# Search over pressure for a target density in LiCoO2 (R-3m)

The aim here is to find the pressure at which LiCoO2 (R-3m) has a density of 5.28 g/cm³, within 0.01 g/cm³. The density was calculated with PET-MAD-S 1.6 in UPET. Only the settings 0, 1.5, 3 and 6 GPa are accessible in these calculations.

Starting at 3 GPa, we obtain 5.18 g/cm³. Our value is too low. We know that pressure raises the density, so the next setting to try is 6 GPa, and it yields 5.28 g/cm³. This is within the tolerance of the target, and the search ends here.